For InN (rock salt), the bulk modulus is to reach 203.44 GPa, within 3.00 GPa. The share of In replaced by Sc needed for this is found with LAK calculations in VASP 6.6.1. Runs are available only at 0, 25, 50, 75 and 100 %.

The first run, at 100 %, gives 217.95 GPa. Too high a result at the end of the range leaves only one direction open. The first run gave such a result. The next run therefore uses 75 %. It yields 201.34 GPa. This lies close enough to the target of 203.44 GPa. The search stops after two runs. Interpolating between the runs gives about 78.2 % for exactly 203.44 GPa.